**Searching crystals of space group Pmmm for a given net spin moment per atom**

Task: search 12 crystals of space group Pmmm for a net spin moment per atom of 0.407 μB within 0.050 μB, running PBE+U in VASP for one candidate at a time. Start from volume per atom, known for each candidate from earlier calculations.

```
candidate	volume per atom (Å³)
Ba2ScMn3O7	14.03
Ca2LaMn3O7	13.86
Sr2LuMn3O7	13.61
Sr2GdMn3O7	14.02
Ba2LaMn3O7	15.27
Ba2YMn3O7	14.60
Ba2LaNi3O7	14.24
Eu3Zn10Rh	21.54
Eu2Zn5Ni5	16.12
Ba2LuNi3O7	13.39
Ba2SrMn3O7	14.94
Sr2ScMn3O7	13.35
```

Guide: in earlier results for crystals of space group Pmmm, the net spin moment per atom is mostly larger where the volume per atom is larger.

Candidate 1 is Sr2GdMn3O7, which gives 1.538 μB. Too high, so the next pick has a smaller volume per atom: Ba2LuNi3O7, 13.39 Å³, giving 0.385 μB. This crystal meets the tolerance and ends the search.